This entry records a search among 11 crystals that contain titanium for a density of 6.82 g/cm³, within 0.30 g/cm³. I run PET-OMAD-S in UPET for one candidate at a time. I already have the mean atomic mass for all candidates, as follows.

| candidate | structure | mean atomic mass (u) |
|---|---|---|
| Ti8C5 | R-3m | 34.08 |
| Zr3TiN4 | Pm-3m | 47.20 |
| ZrTi2VN2 | Amm2 | 44.32 |
| TiTa2Si6 | C222 | 64.25 |
| Ti5Ir6Mo | Pm | 124.05 |
| Hf2TiNbN4 | Pmn2_1 | 69.22 |
| TiTa2Al8W | Imm2 | 67.46 |
| HfTi3O8 | Pm | 37.51 |
| Zr2TiN3 | I4/mmm | 45.39 |
| Ti3SiO8 | Pm | 24.97 |
| TiSi2O6 | C2/c | 22.23 |

In earlier results for crystals that contain titanium, the mean atomic mass and the density mostly rise together, with a higher mean atomic mass usually meaning a higher density. This guides my choice.

I start with Ti8C5, which gives 4.69 g/cm³. Too low, so I move to a higher mean atomic mass and pick Zr2TiN3 (45.39 u). The result is 6.82 g/cm³. The result is close enough to 6.82 g/cm³, which makes this the crystal I was after.